The thickness of a film with (10-10) faces required for CuAuSn2 (P-3m1) to have a density of states near the Fermi level of 0.568 states/eV per atom, within a tolerance of 0.002 states/eV per atom, is found through a series of PBE calculations in VASP 6.6.1. Calculations are available only at the settings 3.7, 7.5, 11.2 and 14.9 Å.

At 14.9 Å, the initial run gives 0.417 states/eV per atom. The value from the first run, made at the end of the available range, is too low. The search accordingly moves to the settings that remain on one side, beginning with 11.2 Å, which gives 0.468 states/eV per atom.

The last step moved in the right direction but not far enough, so the next run is made at 3.7 Å. It gives 0.571 states/eV per atom. The target lies between the results at 3.7 Å and 11.2 Å, so the next run is made at 7.5 Å, between them. It gives 0.567 states/eV per atom. This satisfies the tolerance, which concludes the search.

In the order in which they were performed, the runs are as follows.

```
thickness (Å)  DOS within 0.2 eV of the Fermi level (states/eV per atom)
14.9                                                               0.417
11.2                                                               0.468
3.7                                                                0.571
7.5                                                                0.567
```